Calculations with GFN1-xTB in tblite 0.8.0, one candidate at a time, look for a minimum optical phonon frequency of 28.5 cm⁻¹ within 2.0 cm⁻¹ among 12 crystals that contain germanium.

Below are the bulk moduli of all candidates, as calculated earlier.

```
candidate	bulk modulus (GPa)
Ge4C (C2/m)	87.4
SiGe9 (Imm2)	69.0
ZrSi4GeN8 (I-4)	178.0
Si5Ge3PbC3 (P3m1)	104.2
SiGe (wurtzite)	75.6
Si7GeSn4 (Pm)	73.0
Si3Ge3Sn2 (P3m1)	65.6
Ge4Sn5C (R3m)	67.7
Si3Ge3SnC (P3m1)	84.6
Si5Ge4SnC2 (Cm)	92.2
Ge4SnC3 (P3m1)	107.5
GeSnC14 (P-4m2)	370.4
```

Previous results for crystals that contain germanium mostly pair a higher bulk modulus with a higher minimum optical phonon frequency, and candidates are chosen accordingly.

ZrSi4GeN8 first. Its minimum optical phonon frequency comes out as 82.4 cm⁻¹. The value is above the target, so the next candidate has a lower bulk modulus. This is SiGe (75.6 GPa), which gives 62.4 cm⁻¹. The result is too high, which points to a lower bulk modulus. The next candidate is therefore Si3Ge3Sn2, with a bulk modulus of 65.6 GPa, and it gives 29.1 cm⁻¹. Close enough to 28.5 cm⁻¹, so this is the crystal sought.